At which biaxial strain in the (001) plane does SiO2 (P4_12_12) reach a minimum direct gap of 7.363 eV, within 0.008 eV? We answer that by running HSEsol calculations in VASP. For the structures, we started from ones relaxed with PBEsol. Keep in mind that the choices are 0, +1.2, +2.4 and +3.6 %. We can't do a run at any other setting.

We start at +2.4 % and get 7.254 eV. That's too low, and from one run we can't tell which way to go, so we try +3.6 %. It gives 7.200 eV. A straight line through the last two runs hits the target at about 0.0 %. The nearest setting we can use is 0 %, which gives 7.362 eV. This result meets the target within the tolerance, and with three runs made, we're finished.